Finding the biaxial strain in the (111) plane at which AlAs (zinc blende) has the wanted birefringence

Using PBEsol in VASP, we search for the biaxial strain in the (111) plane that brings the birefringence of AlAs (zinc blende) to 0.0208, accepting any result within 0.0040. The available settings are -2, -1, 0, +1 and +2 %, and any answer must come from this list.

A first run at 0 % yields 0.0000.

The result falls short of the target, but one run alone cannot show which way to move. We therefore ran −2 %, which gives 0.0423.

A linear estimate from the two most recent runs gives about −1.0 %. The nearest available setting is −1 %, which yields 0.0213.

The value is within the tolerance, and we stopped the search at this point, after three runs in total.

The following table gives every run from this report, listed in the order in which it was done.

```
strain (%)  birefringence, extraordinary less ordinary index
0                                                     0.0000
−2                                                    0.0423
−1                                                    0.0213
```